# Matching a desired maximum zone-centre phonon frequency without LO shift across crystals that contain yttrium

We seek, among 10 crystals that contain yttrium, a crystal whose maximum zone-centre phonon frequency without LO shift equals 791.6 cm⁻¹ to within 20.0 cm⁻¹, calculating the maximum zone-centre phonon frequency without LO shift of each candidate in turn with SevenNet using SevenNet-l3i5. As a starting point, the mean nearest-neighbour distance of every candidate is available from earlier calculations, and these values are given in the following table.

```
candidate   structure  mean nearest-neighbour distance (Å)
Y3Al4GaO12         R3                               1.9544
YScO3             R32                               2.1685
YScGaN3          Imm2                               2.2088
YScAl4           Pmma                               2.8663
Y3TaO7           Cmmm                               2.1108
La2YAlO6           Pm                               2.0531
Lu2YBiO6       P4/mmm                               2.2555
Y6O             P-31m                               2.3366
YInSi2O7           C2                               1.7469
YTi2Al3O9        Cmmm                               1.8944
```

Since earlier results for crystals that contain yttrium show that those with a larger mean nearest-neighbour distance mostly have a lower maximum zone-centre phonon frequency without LO shift, the mean nearest-neighbour distance of each candidate offered a guide to where its maximum zone-centre phonon frequency without LO shift would lie.

Beginning with YScO3, one obtains a maximum zone-centre phonon frequency without LO shift of 580.3 cm⁻¹.

As the result falls short of the target, the search turns to a crystal with a smaller mean nearest-neighbour distance, namely Y3Al4GaO12 (1.9544 Å), and obtains 745.6 cm⁻¹.

Drawing a straight line through the two most recent results places the target at a mean nearest-neighbour distance of roughly 1.8948 Å, which leads to YTi2Al3O9 (1.8944 Å) and a result of 864.3 cm⁻¹.

After three runs, the search ends without a match. Both the accumulated results and the selection rule point to a mean nearest-neighbour distance between 1.8944 Å and 1.9544 Å for the sought crystal, but no remaining candidate lies in this range, and the nearest result, 745.6 cm⁻¹, belongs to Y3Al4GaO12.